This section looks for a crystal among 8 crystals of space group P4/mmm that contain nitrogen whose Fermi velocity is 6.74 ×10⁵ m/s, give or take 0.10 ×10⁵ m/s. Candidates are calculated one by one with PBEsol in FLEUR MaX-R8.1. All calculations start from structures that had already been relaxed with r2SCAN.

Below we list the mean atomic mass, which is already available for all candidates.

```
candidate  mean atomic mass (u)
ZrVN2                        43
Nb2CN                        53
TiTaCN                       64
Ga2PN                        46
TiVN2                        32
ScTiN2                       30
Nb2SiN                       57
TiVCN                        31
```

Looking at earlier results for crystals of space group P4/mmm that contain nitrogen, a higher mean atomic mass usually comes with a higher Fermi velocity. The search makes use of this. Our first calculation, for Ga2PN, yields 5.42 ×10⁵ m/s. The value falls short, so we move to Nb2SiN, with a higher mean atomic mass of 57 u, and obtain 5.53 ×10⁵ m/s. Too low, so a higher mean atomic mass is called for. The next choice is TiTaCN, at 64 u, and it yields 7.93 ×10⁵ m/s. Where does this leave the search? Judging by the results and the rule used to choose candidates, the wanted mean atomic mass lies between 57 u and 64 u. None of the remaining candidates sits in that window, so the search ends after three runs. The best we found was 7.93 ×10⁵ m/s for TiTaCN.